For Cs2NaAuCl6 (I4/mmm), we are looking for the biaxial strain in the (110) plane that gives a mean nearest-neighbour distance of 2.7012 Å within 0.0008 Å. Each run is a PBE calculation in GPAW 26.7.0. For now, the set of settings we can run is limited to -1.2, 0, +1.2 and +2.4 %.

At 0 %, the starting point, the result is 2.6956 Å.

Our current value is too low, and stretching a crystal usually moves its atoms apart. That tells us which side to search, so the next setting was +1.2 %, giving 2.7011 Å. That result falls inside the tolerance, which completes the search.